Screening crystals of space group P6_3/mmc that contain aluminium by transverse speed of sound

Here the question is which of 11 crystals of space group P6_3/mmc that contain aluminium reaches a transverse speed of sound of 2.59 km/s, within 0.06 km/s. We answer it by calculating one candidate after another with MACE-MPA-0 in MACE.

For each candidate, earlier calculations already provide the volume per atom. The following table summarises these values.

| candidate | volume per atom (Å³) |
|---|---|
| Cr2AlB | 11.518 |
| Hf2AlC | 16.575 |
| ZrAlNi2 | 14.704 |
| ScZn4AlO7 | 11.746 |
| Hf3AlC2 | 15.277 |
| LuAl3 | 18.692 |
| Ta4Al3C6 | 11.238 |
| AlInCd2O5 | 13.629 |
| Mg2AlInO5 | 11.715 |
| ThAl3 | 21.016 |
| NdAlAu | 22.749 |

Among crystals of space group P6_3/mmc that contain aluminium, a larger volume per atom mostly goes with a lower transverse speed of sound, as earlier results show. The search uses this to pick candidates.

The search starts with Ta4Al3C6, whose transverse speed of sound comes out at 3.83 km/s.

Since the value is too high, the search moves to Hf2AlC, whose volume per atom is larger at 16.575 Å³. Its result is 3.09 km/s.

The last two results, joined by a straight line, reach the target at a volume per atom of about 20.181 Å³. Next comes ThAl3, the closest left at 21.016 Å³, which gives 2.62 km/s.

This crystal is the one the search looks for, so the search ends.